# In search of the right thickness of a film with (10-10) faces: the work function of ScHfSi (P6_3/mmc)

At which thickness of a film with (10-10) faces does the work function of ScHfSi (P6_3/mmc) reach 3.262 eV, within 0.020 eV? Calculations with PBE in CP2K 2026.2 are used to answer this question. The crystal structures used here had previously been relaxed with PBEsol. Within this study, a crystal can be computed at 4, 8.1, 12.1 and 16.1 Å only.

An initial run is made at 4 Å, and it gives 2.982 eV.

The search began at the very edge of the available settings, and that first result fell short. The next step was therefore 12.1 Å, and it produced 3.402 eV.

The results at 4 Å and 12.1 Å bracket the target. A run at 8.1 Å, which lies between them, yields 3.255 eV.

The result falls within the tolerance, which concludes the search.